Goal: a minimum direct gap of 0.65 eV, within 0.04 eV, among 9 crystals of space group C2/m. Method: LDA in SIESTA 5.4.2, applied to one candidate after another. Structure relaxation was done separately, with r2SCAN+D3(BJ).

The table gives the known mean atomic mass of each candidate:

| candidate | mean atomic mass (u) |
|---|---|
| HfSeS | 96.5 |
| GaTe | 98.7 |
| PtSn2Se2S4 | 79.9 |
| WSeS | 98.3 |
| BiSbSe3 | 113.5 |
| W2Se3S | 106.1 |
| BiI | 167.9 |
| GaS | 50.9 |
| ZrHf4Se10 | 106.3 |

Earlier results on crystals of space group C2/m help here. Where the mean atomic mass is higher, the minimum direct gap is mostly smaller. The next candidate is chosen on this basis.

First candidate: W2Se3S, with a minimum direct gap of 1.47 eV.

Too high. The next choice is BiI, whose mean atomic mass is higher, at 167.9 u. Its result is 0.64 eV.

That crystal meets the target of 0.65 eV. The search ends after two runs.